Finding the number of layers at which BN (R3m) reaches the wanted effective electron mass

To see where the effective electron mass of BN (R3m) comes to 0.506 mₑ within 0.004 mₑ, I varied the number of layers and calculated each case with LDA (VWN) in FLEUR MaX-R8.1. Before these calculations I had relaxed the crystal structures with rev-vdW-DF2. Runs are possible only at 1, 2, 3 and 4 layers.

At 1 layer, the first result was 0.925 mₑ.

The value from my first run was too high, and that run had used the last setting available in that direction. That left one side only, so I tried 2 layers and got 0.505 mₑ. Close enough to the target, so I stopped here.